The question is which thickness of a film with (0001) faces gives MgSnO3 (R-3) a band gap of 2.922 eV, to within 0.020 eV, and it is answered by PBEsol calculations in GPAW 26.7.0. Calculations are available only at 4.7, 9.4, 14.1 and 18.8 Å, so the answer has to be chosen from among these settings.

Starting at 18.8 Å, the result is 2.869 eV. We started at one end of the available settings, and the value there is too low. Only the settings on the opposite side can help, so the next run uses 9.4 Å and yields 3.063 eV. The target falls between what 9.4 Å and 18.8 Å gave, so 14.1 Å comes next and gives 2.936 eV. Since this lies within the tolerance of the target value, we stop here, having made three runs in total.